The question is which pressure gives Al2Au (antifluorite) a lattice parameter a of 6.0219 Å, within a tolerance of 0.0050 Å. Each step is a calculation with PBE, carried out in CP2K. Because runs can only be performed at 0, 1.5, 3 and 6 GPa, the question comes down to choosing among these settings.

A first calculation at 0 GPa yields 6.0505 Å.

So far the result is too high. Physics offers a guide here: pressure usually shortens the lattice parameters. Following that hint, the next run uses 3 GPa and yields 5.9973 Å.

A straight line through the last two runs reaches the target at about 1.6 GPa. The nearest available setting is 1.5 GPa, which gives 6.0230 Å.

With that, the target of 6.0219 Å is met within the tolerance, and three runs turned out to be enough.

For reference, all of these runs are collected here in the sequence in which they were made.

\begin{tabular}{lr}
\hline
pressure (GPa) & a (Å) \\
\hline
0 & 6.0505 \\
3 & 5.9973 \\
1.5 & 6.0230 \\
\hline
\end{tabular}